r2SCAN calculations in VASP, done one candidate at a time, are used to find which of 11 crystals that contain potassium has a minimum direct gap within 0.20 eV of 2.72 eV.

The table below gives the formation energy for each candidate, taken from earlier calculations.

```
candidate   structure  formation energy (eV/atom)
KLi2InF6        Fm-3m                      -2.587
KGeAsO            R3m                      -0.456
KSrCO3F         P-6m2                      -2.624
KAgI2           P-3m1                      -1.063
K4PbTe3        I4/mcm                      -0.957
RbKH2          P4/mmm                      -0.267
K4ZnAs2          R-3m                      -0.590
Cs3K2AgSb2       R-3m                      -0.553
Rb2KVO8         I-42m                      -1.453
K3SbS4          I-43m                      -1.070
RbK2Cl3          Immm                      -2.215
```

Earlier results for crystals that contain potassium show that those with a higher formation energy mostly have a smaller minimum direct gap, and we use this to guide the choice. First, RbK2Cl3 is calculated, with a result of 5.71 eV. Because the last result is too high, the next choice is K4ZnAs2, a crystal with a higher formation energy (-0.590 eV/atom). It gives 1.19 eV. We next take K3SbS4, whose formation energy of -1.070 eV/atom is closest to the linear estimate of -1.140 eV/atom from the last two results. It gives 2.73 eV. This crystal meets the target within the tolerance, and no further candidates need to be checked.